For LiFeP (P4/nmm), which strain along [001] under uniaxial stress gives a volume per atom of 13.164 Å³ within 0.030 Å³? Calculations with PBEsol in the unnamed code answer this. The run grid is fixed at -3, -1.5, 0, +1.5 and +3 %. Points between these settings cannot be run.

First run, at 0 %: 12.896 Å³. The last result was too low. The next step follows because stretching a crystal usually gives it more volume. It is +3 %, which gives 13.168 Å³. That meets the target of 13.164 Å³ within the tolerance. No further runs are needed. Between the runs, the interpolated setting for 13.164 Å³ is about +2.96 %.